The task was to find a crystal with a band gap of 5.41 eV, within 0.20 eV, among 14 crystals that contain aluminium. Calculations used PBEsol in FLEUR, one crystal after another. The table below lists the known mean atomic mass of each candidate.

| candidate | structure | mean atomic mass (u) |
|---|---|---|
| AlInO3 | R-3c | 38.0 |
| AlGaPdPt | P4mm | 99.6 |
| Al2O3 | Pbcn | 20.4 |
| AlRh | WC type | 64.9 |
| YZr3HfAlN2 | P3m1 | 74.5 |
| SrAlGe | P-6m2 | 62.4 |
| Al2GaSb3 | Imm2 | 81.5 |
| Ti3TaAl8 | Imm2 | 45.0 |
| Al2O3 | C2/m | 20.4 |
| YScAl2O6 | R32 | 28.4 |
| ScAlInN3 | I4mm | 38.1 |
| Ta2AlIr | Pmmm | 145.3 |
| AlN | zinc blende | 20.5 |
| Sc4AlGaIn2N8 | Cm | 38.6 |

We relied on a trend seen in crystals that contain aluminium. Where the mean atomic mass was higher, the band gap was mostly smaller. The next candidate was picked on that basis. The first candidate was Ta2AlIr. Its band gap came out as 0.00 eV. That was too low. So a crystal with a lower mean atomic mass came next: Ti3TaAl8, with 45.0 u. It gave 0.00 eV. This was too low. We picked Al2O3 (Pbcn), with a lower mean atomic mass of 20.4 u. The result was 5.50 eV. That result lay within the tolerance. This was the crystal looked for, found after three runs.